This study seeks the strain along [110] under uniaxial stress that brings the mean nearest-neighbour distance of GaBAs2 (P-4m2) to 2.233 Å, within 0.001 Å, by means of PBE calculations with CP2K. In the present work, only the settings -3.6, -2.4, -1.2 and 0 % were accessible to calculation.

The search starts at 0 % and returns 2.242 Å. The value obtained so far is too high. Since stretching a crystal usually moves its atoms apart, the next run used -2.4 %, which gave 2.233 Å. The value thus meets the target of 2.233 Å within the stated tolerance, and the search ends here after two runs.